# Searching crystals of three elements for a target maximum zone-centre phonon frequency without LO shift

Among 12 crystals of three elements, the aim is to find a crystal with a maximum zone-centre phonon frequency without LO shift of 557 cm⁻¹, within 20 cm⁻¹. The calculations use PET-OMat-S in UPET and treat one candidate at a time. Earlier calculations give the following mean nearest-neighbour distance for each of the candidates.

| candidate | structure | mean nearest-neighbour distance (Å) |
|---|---|---|
| LiBeBi | P4/nmm | 2.71 |
| BaSnS2 | R-3m | 3.06 |
| Co2NiIr | Pmm2 | 2.53 |
| Al4CuIr | I422 | 2.58 |
| Si2GeO6 | C2 | 1.64 |
| ZnCu2Ge | Heusler | 2.62 |
| ZnGeN2 | I-42d | 1.93 |
| MnNiSb | half-Heusler | 2.56 |
| Al2CuAg | P4/mmm | 2.76 |
| CrAl8Mo | C2/m | 2.66 |
| Nb3Co12W | P4/mmm | 2.54 |
| TaRu3N4 | P-3m1 | 2.09 |

Since earlier results for crystals of three elements show that those with a larger mean nearest-neighbour distance mostly have a lower maximum zone-centre phonon frequency without LO shift, the mean nearest-neighbour distance of each candidate offered a guide to where its maximum zone-centre phonon frequency without LO shift would lie.

The search starts with Nb3Co12W, which gives a maximum zone-centre phonon frequency without LO shift of 261 cm⁻¹.

The result is too low. Turning to a smaller mean nearest-neighbour distance, the next candidate is TaRu3N4 (2.09 Å), which gives 549 cm⁻¹.

This matches the target of 557 cm⁻¹, so the search stops with this crystal.